### Looking for the biaxial strain in the (0001) plane that gives GaIn3O6 (R3) the wanted band gap

We want the band gap of GaIn3O6 (R3) at 0.864 eV, within 0.020 eV, and need the biaxial strain in the (0001) plane that gets us there. Method: PBE, program: the unnamed code. The available settings are limited to -1.2, 0, +1.2 and +2.4 %, and the answer must be sought among these.

At 0 % the first run comes out at 1.166 eV.

Above target. A second run at -1.2 % should show the direction. It gives 1.270 eV.

Wrong way. A run at +2.4 %, on the opposite side, gives 0.875 eV.

Close enough to 0.864 eV, so we're done.